Here the search runs over 11 crystals that contain neodymium. The aim is a volume per atom of 13.9 Å³, within 0.6 Å³, and each candidate is calculated separately with MACE-MPA-0 in MACE 0.3.16. Before any calculation, we have the mean atomic mass of each candidate, as listed below.

```
candidate                  mean atomic mass (u)
NdCoO3 (cubic perovskite)                    50
NdSe (rock salt)                            112
NdGaO3 (R-3c)                                52
NaNdSO (P4/nmm)                              54
LaNdS2 (P4/mmm)                              87
LaNd (R-3m)                                 142
NdFeSi (P4/nmm)                              76
NdTiSO2 (P4/mmm)                             51
NdMn6Ge6 (P6/mmm)                            70
SrNd4PbO8 (Amm2)                             71
NdMn6Si3Ge3 (P3m1)                           60
```

Within crystals that contain neodymium, earlier results show a higher mean atomic mass mostly paired with a larger volume per atom, and this is what guides the choice here.

1. First we calculate SrNd4PbO8, which gives 17.2 Å³.
2. Too high. Following the rule of thumb, we choose NdMn6Si3Ge3, whose mean atomic mass of 60 u is lower, and find 14.3 Å³.

Its result lies within the tolerance of the target, so this is the crystal sought, found after two runs.